**Screening of crystals that contain beryllium for a given band gap**

This search aims to identify, among 13 crystals that contain beryllium, one whose band gap equals 0.66 eV within 0.10 eV. The band gap of each candidate is computed individually with PBEsol in VASP 6.6.1.

Values of the formation energy from earlier calculations are available for all candidates and are collected below.

| candidate | structure | formation energy (eV/atom) |
|---|---|---|
| BeSe | zinc blende | -0.801 |
| ZnBe3Se2S2 | P3m1 | -0.857 |
| BeTeO4 | I-4 | -1.431 |
| ZnBePb2As4 | Ama2 | 0.029 |
| Zn2BeSeS2 | I-4m2 | -0.809 |
| BeCd5Se3S3 | P3m1 | -0.549 |
| HfBe7 | P-6m2 | 0.280 |
| ZnBeSe2 | R3m | -0.693 |
| K4BeAs2 | R-3m | -0.384 |
| Be3Hg2Se3S2 | R3m | -0.484 |
| BeCdTeSe | R3m | -0.181 |
| BeTe4S | I-4 | 0.101 |
| ZnBe2Cd3O6 | P1 | -1.590 |

Earlier results show a trend for crystals that contain beryllium: those with a higher formation energy mostly have a smaller band gap. Candidates are chosen with this in mind.

The first calculation concerns BeTeO4. Its band gap comes out at 2.68 eV. As the value is too high, a candidate with a higher formation energy is selected, namely Be3Hg2Se3S2, with -0.484 eV/atom. Its result is 0.00 eV. A linear estimate through the last two points indicates a formation energy of about -0.717 eV/atom for the target. The remaining candidate nearest to this is ZnBeSe2, at -0.693 eV/atom, which gives 2.23 eV. From the last two results, a straight line gives a formation energy of about -0.546 eV/atom as the estimate for the target. The candidate closest to it among those remaining is BeCd5Se3S3 (-0.549 eV/atom), for which the calculation gives 0.72 eV. With this result inside the tolerance, the search identifies this crystal as the one sought.